# Candidates for a target minimum direct gap among crystals of space group Cm

This memo records a search among 13 crystals of space group Cm for a minimum direct gap of 2.88 eV within 0.10 eV, calculating one candidate at a time with optB88-vdW in SIESTA 5.4.2. The geometries used here come from an earlier relaxation with PBEsol. Known mean atomic mass for all candidates:

```
candidate     mean atomic mass (u)
Ge2Bi2Te3Se2                122.66
YSc2Al3N6                    28.65
InAlSb2                      96.33
Si7SnC8                      25.71
AlGaO3                       28.94
ScAl3N4                      22.74
Sc2Al3BN6                    22.14
AlBN2                        16.45
AlGa2InO6                    37.72
AlGaIn2O6                    42.23
Zn3Cd3SeS5                   64.39
Sc2Al3GaN6                   27.05
Al3GaIn2N6                   38.70
```

Within crystals of space group Cm, earlier results link a higher mean atomic mass to a smaller minimum direct gap in most cases. The selection relies on this. First run: AlGaIn2O6, giving 2.08 eV. The last value is too low. Moving to a lower mean atomic mass, the next candidate is AlBN2, with 16.45 u. It gives 2.96 eV. This crystal is the one sought. The search is complete.